Aim: among 9 crystals of space group R3m, find one with a bulk modulus of 61.2 GPa, within 3.0 GPa. Candidates are calculated one by one with PBE in VASP 6.6.1. Earlier calculations give the volume per atom of each candidate, as listed below.

| candidate | volume per atom (Å³) |
|---|---|
| KNbO3 | 13.405 |
| LiGaSe2 | 24.133 |
| AlAsO3 | 11.595 |
| TiVC | 12.094 |
| CdPbTeSe | 29.254 |
| AlGa2In2As5 | 26.037 |
| GeSnS2 | 23.075 |
| Al3InSb3As | 29.872 |
| Zn2SeS | 21.855 |

Among crystals of space group R3m, a larger volume per atom has mostly gone with a lower bulk modulus in earlier results. The search uses this as a guide, within crystals of space group R3m.

The first candidate is AlGa2In2As5, with a bulk modulus of 55.6 GPa.

Below the target, so the search moves to a smaller volume per atom. LiGaSe2, with 24.133 Å³, gives 30.7 GPa.

This breaks the rule of thumb, as LiGaSe2 lies further from the target. Volume per atom is not everything, so the search carries on. Since the value is too low, Zn2SeS is chosen for its smaller volume per atom of 21.855 Å³. Its result is 63.2 GPa.

This is the crystal in question, and the search ends.